Which of 12 films with (11-20) faces that contain tin has an ionisation energy of 5.5 eV, within 0.1 eV? The ionisation energy is calculated for one candidate at a time with HSE06 in VASP 6.6.1. The geometries were not optimised in these runs but taken from relaxations performed with PBEsol.

For each candidate, the band gap has already been calculated. These values are as follows.

```
candidate,crystal structure,film,band gap (eV)
SnPbTe2(11-20),R-3m,4.5 Å,1.333
Sn2PbSe3(11-20),P-3m1,4.2 Å,1.763
KSn2AsBr2(11-20),P-6m2,6.3 Å,0.570
SnPbSeS(11-20),R3m,6.3 Å,0.617
GeSnTe2(11-20),C2/m,8.6 Å,0.709
Ge4SnTe2S3(11-20),R3m,4.0 Å,1.643
CsRbSnF6(11-20),P3m1,6.2 Å,7.549
Sn2SbBr(11-20),P-6m2,4.3 Å,0.746
Si3Sn(11-20),P3m1,"6.0 Å, H-capped",2.768
SiSnC2(11-20),R3m,10.0 Å,1.124
GeSnTeS(11-20),R3m,6.2 Å,0.665
GeSn4Te5(11-20),R-3m,4.4 Å,0.995
```

Previous calculations on films with (11-20) faces that contain tin show that a higher ionisation energy is mostly found together with a larger band gap. The next candidate is chosen with this in mind. SnPbSeS(11-20) is calculated first. Its ionisation energy is 4.4 eV. The last value being too low, Sn2PbSe3(11-20) follows, with a larger band gap of 1.763 eV. It returns 5.1 eV. From the last two results, a straight line indicates a band gap of roughly 2.418 eV. Si3Sn(11-20), whose band gap of 2.768 eV is nearest among those left, gives 5.5 eV. This is the crystal that was sought, and the search ends here.